### Picking one of the crystals that contain chlorine by its volume per atom

Among 9 crystals that contain chlorine, we looked for one with a volume per atom of 24.5 Å³, within 0.4 Å³. The volume per atom was calculated with PBE+D3(BJ) in GPAW, candidate by candidate. For each candidate, the mean atomic mass was known in advance. The table gives it.

```
candidate,mean atomic mass (u)
KClO4 (F-43m),23.1
NiBrCl (R3m),58.0
NbBiCl8 (P2),58.5
HfTiN2Cl2 (P2_1/m),54.2
Ti2I2BrCl3 (Pm),67.0
MgCdAsCl (P-6m2),61.8
SbI3Cl7F (P1),64.1
ScAuCl4 (C2/m),64.0
CuSbCl4 (C2/m),54.5
```

Among crystals that contain chlorine, a higher mean atomic mass had mostly gone with a larger volume per atom in earlier results. We used this to choose.

The first candidate was NbBiCl8. Its volume per atom came out as 28.8 Å³.

This was too high. We picked CuSbCl4, with a lower mean atomic mass of 54.5 u. The result was 24.6 Å³.

That was within the tolerance, so this crystal was the one sought. No more crystals were tried.